We want to find the pressure at which SiGe (zinc blende) has a lattice parameter a of 5.484 Å, give or take 0.004 Å. To do so, we run calculations with revTPSS in VASP 6.6.1. The calculations can only be carried out at a fixed set of settings, namely 0, 1, 2, 3 and 4 GPa.

The search opens at 1 GPa, with a result of 5.543 Å. The value so far is too high. Since pressure usually shortens the lattice parameters, the next setting to try is 2 GPa, on the side this points to. It gives 5.521 Å. Following a straight line through the latest two runs leads to roughly 3.7 GPa. At 4 GPa, the closest setting, the value is 5.482 Å. With this, the target of 5.484 Å is met within the tolerance, and no further runs are needed.